Picking a crystal by its volume per atom among crystals of space group P3m1

We search 12 crystals of space group P3m1 for a volume per atom of 16.44 Å³, within 0.60 Å³, calculating one candidate after another with PBE in VASP. The mean atomic mass of each candidate is already known and listed here.

| candidate | mean atomic mass (u) |
|---|---|
| Li3Al3Mo | 28.25 |
| Al5BP6 | 27.63 |
| Cd3TeSe2 | 103.80 |
| Mg6ZrN | 31.38 |
| Ga2SbP | 73.05 |
| Cd2SO | 68.22 |
| Cd2TeO | 92.10 |
| PdPtSe2 | 114.86 |
| Sn2H3Br | 53.39 |
| Li2MgH | 9.80 |
| AlIn3Sb2N2 | 80.37 |
| InH2F3 | 28.97 |

The choice follows a trend seen for crystals of space group P3m1. Earlier results show that a higher mean atomic mass mostly comes with a larger volume per atom.

We start with Cd3TeSe2: 31.94 Å³. Since that is too high, we choose Li2MgH, with a lower mean atomic mass of 9.80 u, and obtain 16.07 Å³. With 16.07 Å³, Li2MgH is within range of 16.44 Å³. That took two runs.